The aim is to find the pressure at which the mean nearest-neighbour distance of Be4Te3Se (P-4m2) comes to 2.3195 Å, within 0.0030 Å, using PBEsol calculations in VASP 6.6.1. Calculations can be carried out only at the following settings: 0, 2, 4 and 6 GPa.

The first run, at 0 GPa, gives 2.3647 Å. Physically, pressure usually brings the atoms closer together. The value so far being too high, the next run uses 2 GPa and produces 2.3412 Å.

Using a straight line through the last two runs, the estimate is about 3.8 GPa. The nearest setting, 4 GPa, yields 2.3202 Å. This meets the target of 2.3195 Å within the tolerance, and no further runs are needed after three runs.

Listed in the following table are all runs, in the order they were made.

```
pressure (GPa)	mean nearest-neighbour distance (Å)
0	2.3647
2	2.3412
4	2.3202
```